The aim is a crystal with an electron affinity of 3.477 eV, within 0.100 eV, chosen from 11 films with (001) faces that contain oxygen. Candidates are calculated one by one with LDA in GPAW. I should add that the structures themselves were relaxed earlier with PBE, not with the method used for these values. For each candidate the band gap is already available from earlier calculations. I list them here.

```json
[
  {"candidate": "ZnWO4(001)", "crystal structure": "P2/c", "film": "10.0 Å", "band gap (eV)": 3.11},
  {"candidate": "Si2SnO6(001)", "crystal structure": "C2/c", "film": "5.1 Å", "band gap (eV)": 1.73},
  {"candidate": "HfO2(001)", "crystal structure": "P2_1/c", "film": "5.3 Å", "band gap (eV)": 3.98},
  {"candidate": "Li2SO4(001)", "crystal structure": "P2_1/c", "film": "8.0 Å", "band gap (eV)": 5.68},
  {"candidate": "SnO2(001)", "crystal structure": "rutile", "film": "4.9 Å", "band gap (eV)": 0.21},
  {"candidate": "MgTa2O6(001)", "crystal structure": "P4_2/mnm", "film": "18.5 Å", "band gap (eV)": 2.66},
  {"candidate": "YNbO4(001)", "crystal structure": "P2/c", "film": "10.6 Å", "band gap (eV)": 3.23},
  {"candidate": "SiO2(001)", "crystal structure": "P4_12_12", "film": "12.4 Å", "band gap (eV)": 3.58},
  {"candidate": "MgTi2O5(001)", "crystal structure": "Cmcm", "film": "5.1 Å", "band gap (eV)": 2.57},
  {"candidate": "GeO2(001)", "crystal structure": "Pa-3", "film": "9.5 Å", "band gap (eV)": 1.82},
  {"candidate": "MgGeO3(001)", "crystal structure": "C2/c", "film": "10.3 Å", "band gap (eV)": 2.08}
]
```

Earlier results tell me that, for films with (001) faces that contain oxygen, the electron affinity mostly goes down when the band gap goes up. This guides which candidate I try next.

1. The first candidate is YNbO4(001). It gives 4.273 eV.
2. Since the value lies above the target, I choose a crystal with a larger band gap. This is SiO2(001) (3.58 eV), which gives 4.782 eV.
3. Contrary to what the rule of thumb suggests, SiO2(001) is further from the target than before. The band gap alone does not settle the matter, so I go on. Since the value lies above the target, I choose a crystal with a larger band gap. This is Li2SO4(001) (5.68 eV), which gives 1.585 eV.
4. A linear estimate from the last two runs gives a band gap of about 4.44 eV. The closest candidate still available is HfO2(001), at 3.98 eV, and it comes out at 3.468 eV.

The result lies within the tolerance of the target, which makes this the crystal I wanted.